**Matching a wanted elastic constant C12 within crystals of space group P3m1 that contain carbon**

Among 14 crystals of space group P3m1 that contain carbon, one is sought whose elastic constant C12 is 95.44 GPa within 5.00 GPa. Calculations with PET-MAD-S 1.6 in UPET 0.3.1 are run on one candidate after another.

Earlier calculations give the formation energy for each candidate:

| candidate | formation energy (eV/atom) |
|---|---|
| K2Sn2CS | 0.0309 |
| Ru2Mo2P3C | −0.2199 |
| NbSi4C5 | −0.1865 |
| ZrSi2C3 | −0.1139 |
| HfSi2C3 | −0.1796 |
| Nb2VCN2 | −1.0275 |
| HfNbCN | −1.2535 |
| Si5C | 0.2649 |
| TiSi2C3 | −0.2643 |
| WSi3C4 | −0.0441 |
| Ge2SnPb5C4 | 1.0356 |
| Ta3NbC2 | −0.6963 |
| SiPbC2 | 0.8418 |
| TaW2Mo2C5 | −0.2471 |

Among crystals of space group P3m1 that contain carbon, a higher formation energy has mostly gone with a lower elastic constant C12 in earlier results. That guides the choice here. We start with Ru2Mo2P3C and get 153.44 GPa. The last result sits above the target. Next comes SiPbC2, with its higher formation energy of 0.8418 eV/atom, and it gives 84.59 GPa. The value falls short, so we pick K2Sn2CS, with a lower formation energy of 0.0309 eV/atom. Its result is 17.20 GPa. With K2Sn2CS the result moved further from the target, so the formation energy is only a rough guide. We continue. Since the result is too low, we turn to NbSi4C5, which has a lower formation energy (−0.1865 eV/atom). It gives 101.39 GPa. The linear estimate is a formation energy of about −0.1711 eV/atom. HfSi2C3, whose formation energy is −0.1796 eV/atom, comes nearest and gives 93.15 GPa. So the answer is HfSi2C3, with 93.15 GPa against a target of 95.44 GPa.